Minimum direct gap across crystals of space group P2/m that contain nitrogen: search for a target value

Candidates come from a set of 14 crystals of space group P2/m that contain nitrogen, and PBE calculations in VASP give the minimum direct gap of each in turn until one reaches 1.11 eV, within 0.07 eV. Earlier calculations give the volume per atom of each candidate, as listed below.

```
candidate   volume per atom (Å³)
Ga5InN6                   10.566
Ca3Mg3N4                  16.196
Sc7GaN8                   11.344
Y6ScInN8                  14.128
ScAl2InN4                 10.350
Sc5Al3N8                  10.551
Sc7InN8                   11.723
LaSc2AlN4                 12.912
Sc2AlIn3N6                11.815
Sc5InN6                   11.789
YSc2AlN4                  11.734
Al5InN6                    9.241
Y3Sc2AlN6                 12.690
Sc2AlGaN4                 10.330
```

Earlier results for crystals of space group P2/m that contain nitrogen show that those with a larger volume per atom mostly have a smaller minimum direct gap. This guides the choice of the next candidate.

The first candidate is Al5InN6, with a minimum direct gap of 3.41 eV.

This is too high, so the next candidate has a larger volume per atom: Y6ScInN8, at 14.128 Å³. It gives 0.52 eV.

We next calculate LaSc2AlN4, whose volume per atom of 12.912 Å³ lies nearest to the estimate of about 13.130 Å³ from a straight line through the last two results. It gives 0.37 eV.

The result for LaSc2AlN4 moves away from the target, against the rule of thumb, so the volume per atom does not decide the outcome alone. The search continues. To bring the result up toward the target, we choose a smaller volume per atom: Sc7GaN8 with 11.344 Å³, giving 0.24 eV.

Contrary to the rule of thumb, Sc7GaN8 lands further from the target, which shows that the volume per atom is not the only factor. We continue. To bring the result up toward the target, we choose a smaller volume per atom: Sc2AlGaN4 with 10.330 Å³, giving 1.12 eV.

That identifies the crystal in question, which ends the search after five runs.